The question here is which biaxial strain in the (010) plane brings the density of SiGeP2O (P2_1) to 3.054 g/cm³, within 0.006 g/cm³. We answer it with r2SCAN calculations in VASP. Only 0, +0.5, +1 and +1.5 % are available as settings for the runs.

The search opens at 0 %, with a result of 3.096 g/cm³. With the current value too high, we can use a simple physical fact. Stretching a crystal usually lowers its density. Following this, the search moves to +0.5 % and obtains 3.067 g/cm³. This is closer, but not there yet. The next run goes further, to +1 %, and gives 3.038 g/cm³. No setting hits the target. The target of 3.054 g/cm³ lies between the results for +0.5 % and +1 %, two neighbouring settings, yet neither comes within the tolerance. The closest is +0.5 %, at 3.067 g/cm³. A straight line between the two results would reach the target at about +0.72 %.

Here is the full list of runs, set out in the order in which they were made.

| strain (%) | density (g/cm³) |
|---|---|
| 0 | 3.096 |
| 0.5 | 3.067 |
| 1 | 3.038 |